InAlN2 (R3m): setting the in-plane stress by biaxial strain in the (0001) plane

The task is to find the biaxial strain in the (0001) plane at which the in-plane stress of InAlN2 (R3m) reaches 9.172 GPa, within 1.000 GPa. We answer this with PBEsol calculations in Quantum ESPRESSO. The available settings are -3, -1.5, +1.5 and +3 %. Nothing in between can be computed.

We start at -1.5 % and get -5.269 GPa. It helps to remember that more stretching needs more tensile stress. Our value is too low, so +1.5 % is the next setting on the right side, and it gives 4.769 GPa. Fitting a straight line to the last two points gives about +2.8 %. The closest setting we can use is +3 %, with a result of 9.065 GPa. This value is close enough to the target, and we stop after three runs.